### Locating the biaxial strain in the (100) plane at which FeSbO2F2 (C2/c) reached the desired volume per atom

The question was at which biaxial strain in the (100) plane the volume per atom of FeSbO2F2 (C2/c) would reach 13.03 Å³, within 0.05 Å³. Calculations with PBEsol in Quantum ESPRESSO were used to answer it. Only the settings -1, 0, +1 and +2 % were open to calculation.

The first run, at 0 %, gave 13.13 Å³.
So far the result had been too high. It is known that stretching a crystal usually gives it more volume. The search therefore moved to -1 %, and this gave 12.90 Å³.
The results for -1 % and 0 %, two neighbouring settings, bracketed the target of 13.03 Å³ without either lying within the tolerance, so no setting was found. The closest result, 13.13 Å³, came from 0 %. A linear estimate put the crossing at about -0.4 %.